Finding the share of S replaced by Se at which LiSbS2 (P2_1/m) reaches a target lattice parameter b

Using the unnamed code with r2SCAN, we search for the share of S replaced by Se that gives LiSbS2 (P2_1/m) a lattice parameter b of 5.6419 Å, accepting any result within 0.0100 Å of this value. Only the settings 0, 25, 50, 75 and 100 % are admissible in the runs, which means that the search proceeds over these values alone.

At 0 %, the starting point of the search, the result is 5.4843 Å. The extreme setting used in the first run produced a value that was too low, which leaves only one side of the range open. The run with 50 % follows and gives 5.6203 Å.

Since the previous step was in the right direction but too short, we proceed to 100 %, where the result is 5.7270 Å. The target lies between the results at 50 % and 100 %, so the next run is made at 75 %, between these two settings. It gives 5.6445 Å. This lies within the tolerance around the target of 5.6419 Å, so the search ends here after four runs.